### Determination of the biaxial strain in the (001) plane that yields a target density in Al4CuRu (P4/mmm)

Calculations with PBEsol in SIESTA are used to find the biaxial strain in the (001) plane at which the density of Al4CuRu (P4/mmm) is 4.47 g/cm³, within 0.01 g/cm³. Calculations can be carried out only at -1, 0, +1 and +2 %.

The first run, at 0 %, gives 4.54 g/cm³. The current value is too high. It is known that stretching a crystal usually lowers its density. The search therefore moves to +1 %, which yields 4.47 g/cm³. The result is within the tolerance, so the search is complete after two runs.